We have been determining, by calculation with PBEsol in GPAW 26.7.0, which biaxial strain in the (001) plane gives Si3Ge5 (Cm) a density of 4.233 g/cm³ to within 0.004 g/cm³. The calculations could only be carried out at 0, +0.5, +1 and +1.5 %, so the answer has to be read from these settings.

Our starting point was 0 %, where the calculation gave 4.265 g/cm³. Since stretching a crystal usually lowers its density, and the value found so far was too high, the search shifted to +1 %, where the result was 4.208 g/cm³. A straight line through the last two runs reaches the target at about +0.56 %. The nearest available setting is +0.5 %, and the run there gave 4.236 g/cm³. This lies within the tolerance, so the search ended here after three runs.

To close this part of the report, the table below sets out each run in the order in which it was made.

```
strain (%)  density (g/cm³)
0                     4.265
1                     4.208
0.5                   4.236
```